Using SIESTA 5.4.2 with LDA, we locate the biaxial strain in the (0001) plane at which Ga4SbAs3 (R3m) reaches a volume per atom of 23.433 Å³ to within 0.060 Å³. The available settings are limited to -2.4, -1.6, -0.8 and 0 %.

The first run, at 0 %, gives 23.893 Å³. We know that stretching a crystal usually gives it more volume. As the present value is too high, the search continues with −0.8 % and obtains 23.608 Å³. A linear estimate from the last two runs places the target near −1.29 %. We run the closest available setting, −1.6 %, and obtain 23.321 Å³. Between −1.6 % and −0.8 %, two adjacent settings, the result passes the target of 23.433 Å³, but neither run lands within the tolerance. We report −1.6 % as the closest, with 23.321 Å³. Linear interpolation places the target at about −1.29 %.